### The effective hole mass of crystals of two elements and the search for a target value

This part of the report searches 12 crystals of two elements for one with an effective hole mass of 0.321 mₑ, within 0.060 mₑ, and the effective hole mass of each candidate is calculated in turn with GLLB-SC in GPAW 26.7.0. The crystal structures used here had already been relaxed with PBE before these calculations were carried out.

Earlier calculations provide the minimum direct gap of all the candidates, and these values are collected in the following table.

\begin{tabular}{lrr}
\hline
candidate & structure & minimum direct gap (eV) \\
\hline
SiO2 & rutile & 8.23 \\
Al2O3 & C2/m & 8.02 \\
CO2 & P4\_12\_12 & 10.53 \\
SiO2 & P4\_12\_12 & 9.76 \\
AlN & zinc blende & 6.22 \\
Si9C & I-4 & 1.73 \\
CaO & rock salt & 7.65 \\
GeO2 & Pbcn & 3.26 \\
Al2O3 & R-3c & 9.24 \\
SnO2 & P4\_2/mnm & 2.59 \\
Li3Sb & Fm-3m & 3.32 \\
Y2O3 & P-3m1 & 7.57 \\
\hline
\end{tabular}

For crystals of two elements, earlier results indicate that a larger minimum direct gap usually goes together with a larger effective hole mass. This helped in deciding which candidate to try.

The first calculation was done for GeO2, and the result is 0.962 mₑ. This is too high, so the next candidate should have a smaller minimum direct gap: Si9C, with a minimum direct gap of 1.73 eV, which gives 0.341 mₑ. This meets the target of 0.321 mₑ within the tolerance, so the search ends with this crystal after two runs.